The aim is to identify, among 10 crystals of four elements, one with an elastic constant C13 of 43.5 GPa (within 3.0 GPa), calculating candidates one after another with PBE in VASP. Earlier calculations provide the volume per atom of each candidate, as given in the table below.

```
candidate    structure  volume per atom (Å³)
NaLiNb2O4        P-3m1                  10.4
NaLaSbI         P4/mmm                  35.1
Al2Ga3InSb6       P3m1                  31.2
TiPbSO2         P4/mmm                  15.7
Sc2InCuO4        P-6m2                  13.9
BaLaGaO4          I4mm                  14.6
Zn4TeSe2S          I-4                  24.1
Na6IBrO2        P4/mmm                  20.4
Mg2ZnHgTe4         R3m                  33.8
ZrNiMoSi2        I-4m2                  15.4
```

The choice of candidates was guided by earlier results for crystals of four elements, in which those with a larger volume per atom mostly show a lower elastic constant C13.

For Mg2ZnHgTe4, the first candidate, the result is 23.0 GPa. Since the value is below the target, the next choice is Al2Ga3InSb6, whose volume per atom is smaller at 31.2 Å³. The result is 22.6 GPa. Against the expectation from the volume per atom, Al2Ga3InSb6 moves the result away from the target, showing that other factors matter as well. Since the value falls short, a candidate with a smaller volume per atom comes next. That is Zn4TeSe2S (24.1 Å³), which gives 44.2 GPa. The search thus ends with this crystal, which meets the target within the tolerance.